The aim of this search is to find the pressure at which the minimum optical phonon frequency of Al2CoCu (P4/mmm) reaches 158 cm⁻¹, within 1 cm⁻¹. Each setting is checked by a calculation with PBE in VASP 6.6.1. The available settings are 0, 2, 4 and 8 GPa, and runs at any other setting are not possible.

At 0 GPa, the starting point, the result is 150 cm⁻¹. With the starting setting at the edge of what is available and its result below the target, the search can only proceed in one direction. It moves to 2 GPa, where the calculation returns 154 cm⁻¹. Drawing a straight line through the two most recent results puts the target near 4.0 GPa, so the next run uses the closest available setting, 4 GPa, and obtains 158 cm⁻¹. The result is within the tolerance, so the workflow accepts it and stops the search.